The question addressed is which of 12 crystals that contain germanium reaches a minimum direct gap of 0.421 eV, within 0.040 eV. The minimum direct gap is obtained candidate by candidate from HSE06 calculations in VASP. All structures were first relaxed using rev-vdW-DF2, and the present calculations were performed on these relaxed structures.

The mean atomic mass of each candidate is already known and is listed below.

```json
[
  {"candidate": "Lu2Ge2Te5", "structure": "P-3m1", "mean atomic mass (u)": 125.91},
  {"candidate": "Ge4Te2SeS", "structure": "P2_1/m", "mean atomic mass (u)": 82.09},
  {"candidate": "Sc2Ge2S5", "structure": "P-3m1", "mean atomic mass (u)": 43.94},
  {"candidate": "Ge2As2Te5", "structure": "P-3m1", "mean atomic mass (u)": 103.68},
  {"candidate": "Lu2Ge2O5", "structure": "P-3m1", "mean atomic mass (u)": 63.91},
  {"candidate": "Ge2TeSe", "structure": "P2_1/m", "mean atomic mass (u)": 87.96},
  {"candidate": "Ge2SeS", "structure": "Pmc2_1", "mean atomic mass (u)": 64.07},
  {"candidate": "Ge2SnTe2Se", "structure": "P3m1", "mean atomic mass (u)": 99.69},
  {"candidate": "GeBiSbTe4", "structure": "C2/m", "mean atomic mass (u)": 130.54},
  {"candidate": "GeF2", "structure": "Pnma", "mean atomic mass (u)": 36.88},
  {"candidate": "GeBi2Sb2I2", "structure": "R-3m", "mean atomic mass (u)": 141.13},
  {"candidate": "Ge2SeS", "structure": "P2_1/m", "mean atomic mass (u)": 64.07}
]
```

Since earlier results for crystals that contain germanium show a smaller minimum direct gap mostly where the mean atomic mass is higher, the candidates are chosen with this in view.

Ge4Te2SeS is calculated first. Its minimum direct gap is 0.837 eV. As the result exceeds the target, the next candidate should have a higher mean atomic mass. Ge2TeSe, at 87.96 u, is chosen and yields 0.592 eV. Since the result is too high, the search moves to a higher mean atomic mass. The candidate Ge2SnTe2Se, whose mean atomic mass is 99.69 u, gives 0.767 eV. The value obtained for Ge2SnTe2Se runs counter to the rule of thumb and lies further from the target. Other influences besides the mean atomic mass are thus at work, and the search goes on. Since the result is too high, the search moves to a higher mean atomic mass. The candidate Ge2As2Te5, whose mean atomic mass is 103.68 u, gives 0.622 eV. The value is above the target. A higher mean atomic mass is therefore sought, and GeBiSbTe4 (130.54 u) is calculated next, giving 0.712 eV. Contrary to expectation, the result for GeBiSbTe4 moves away from the target. Since the mean atomic mass does not account for everything, the search is continued. As the result exceeds the target, the next candidate should have a higher mean atomic mass. GeBi2Sb2I2, at 141.13 u, is chosen and yields 0.429 eV. This result matches the target within the tolerance, so the crystal is the one being looked for. The search required six runs.